This example asks at which biaxial strain in the (0001) plane the strain normal to the plane of ZnSe (wurtzite) equals -0.917 %, to within 0.090 %. We answer it by calculations in UPET with PET-MAD-S 1.6. Calculations are available only at the following settings: -1.5, -0.75, +0.75 and +1.5 %.

Our starting point is -1.5 %, which gives 0.883 %. The value so far is too high. Since a crystal that is stretched in a plane usually gets thinner across it, the next setting should lie on the side this indicates, so we try -0.75 %. It gives 0.447 %. A straight line through the last two runs reaches the target at about +1.60 %. The nearest available setting is +1.5 %, which gives -0.864 %. The result lies within the tolerance, so no further runs are needed.